## Reaching a target work function for AlCo (CsCl type) by adjusting the thickness of a film with (110) faces

In this example we search for a value of the thickness of a film with (110) faces. At that value, the work function of AlCo (CsCl type) should be 4.764 eV, give or take 0.002 eV. We use RPBE in GPAW for every run. Before these calculations, the structures were relaxed. The method used for that step was PBE. Keep in mind that only a few settings are available. They are 4, 10.1, 16.2 and 22.2 Å.

We begin at 16.2 Å. The first run gives 4.768 eV. The result is above the target. We do not yet know the direction to move. We try 22.2 Å and get 4.772 eV. The direction was wrong. We switch to 4 Å, on the other side. This yields 4.625 eV. The target lies between the results at 4 Å and 16.2 Å. So we try 10.1 Å, which lies between them. It gives 4.763 eV. We have hit the target within the tolerance. The search is over.